# Screening films with (11-20) faces for a target density of states near the Fermi level

We looked for a crystal with a density of states near the Fermi level of 0.288 states/eV per atom, within 0.030 states/eV per atom, among 15 films with (11-20) faces. Each candidate was calculated in turn with PBEsol in SIESTA 5.4.2. Previous calculations supplied the mean nearest-neighbour distance of all candidates, which are set out in the following table.

| candidate | crystal structure | film | mean nearest-neighbour distance (Å) |
|---|---|---|---|
| Sb(11-20) | R-3m | 4.3 Å | 2.889 |
| NbN(11-20) | – | 7 Å, Nb at the surface | 2.136 |
| Y(11-20) | hcp | 9.0 Å | 3.418 |
| Al2GaNi3(11-20) | – | 8 Å, Ga at the surface | 2.443 |
| NiTeSe(11-20) | P3m1 | 7.5 Å | 2.380 |
| NiCu(11-20) | R-3m | 7.5 Å | 2.400 |
| HfWN2(11-20) | P-6m2 | 7.3 Å | 2.075 |
| GePb2C(11-20) | R3m | 8.2 Å | 2.315 |
| Si3C(11-20) | R3m | 6.8 Å | 2.000 |
| Ni3TeSe2(11-20) | – | 10 Å, Te at the surface | 2.368 |
| Nb3Mo2N5(11-20) | – | 7 Å, Mo at the surface | 2.119 |
| NiSe(11-20) | – | 10 Å, Se at the surface | 2.339 |
| CoNiAs2(11-20) | P-3m1 | 3.6 Å | 2.313 |
| Li2F(11-20) | CdI2 type | 5.8 Å | 1.889 |
| LuScPCl(11-20) | R3m | 3.8 Å | 2.522 |

For films with (11-20) faces, earlier work had found that the density of states near the Fermi level tended to be higher when the mean nearest-neighbour distance was larger. This served as a guide in choosing candidates. The first candidate was NiSe(11-20), whose density of states near the Fermi level came out at 0.597 states/eV per atom. This was too high, so a crystal with a smaller mean nearest-neighbour distance was taken next: HfWN2(11-20), whose mean nearest-neighbour distance was 2.075 Å. It gave 0.282 states/eV per atom. This result met the target of 0.288 states/eV per atom within the tolerance, so the crystal sought had been identified after two runs.